Finding the pressure that gives NiB (Cmcm) a target density

We run UPET with PET-OMat-S at several values of the pressure until the density of NiB (Cmcm) lies within 0.02 g/cm³ of 7.28 g/cm³. Runs are possible only at 0, 3, 6, 9 and 12 GPa, and the search therefore stays within this set.

Starting at 0 GPa, we find 7.19 g/cm³. So far the value is too low. We know that pressure raises the density. The next run therefore uses 3 GPa and returns 7.27 g/cm³. With this result inside the tolerance around the target of 7.28 g/cm³, the search concludes after two runs.